Searching crystals that contain iodine for a target shear modulus

The aim was to find, among 11 crystals that contain iodine, a crystal with a shear modulus of 25.12 GPa within 0.70 GPa. Calculations used PBE+D3(BJ) in VASP, one candidate after another. Earlier calculations give the mean nearest-neighbour distance of every candidate. These values are listed below.

| candidate | structure | mean nearest-neighbour distance (Å) |
|---|---|---|
| MgZnI4 | P2/m | 2.86 |
| Zn2PI | P3m1 | 2.41 |
| BiSbS2I2 | Pmn2_1 | 2.77 |
| CuIBr | P-4m2 | 2.46 |
| Be2PI | P3m1 | 2.18 |
| Be2AsI | P3m1 | 2.25 |
| HfPI | P3m1 | 2.68 |
| AsI3 | R-3 | 2.83 |
| InAgI4 | P2/m | 2.94 |
| SbAsI3Cl3 | P3 | 2.59 |
| Be2SbI | P3m1 | 2.41 |

We guided the choice by a trend seen in earlier results for crystals that contain iodine. Those with a larger mean nearest-neighbour distance mostly show a lower shear modulus.

We began with Be2SbI, which gives 21.43 GPa.

To raise the result, we chose Be2AsI, whose mean nearest-neighbour distance is smaller (2.25 Å). This gives 23.15 GPa.

The value is too low. The next candidate, Be2PI, has a smaller mean nearest-neighbour distance of 2.18 Å and gives 25.68 GPa.

The result lies within the tolerance. This crystal is the one sought for a target of 25.12 GPa, found after three runs.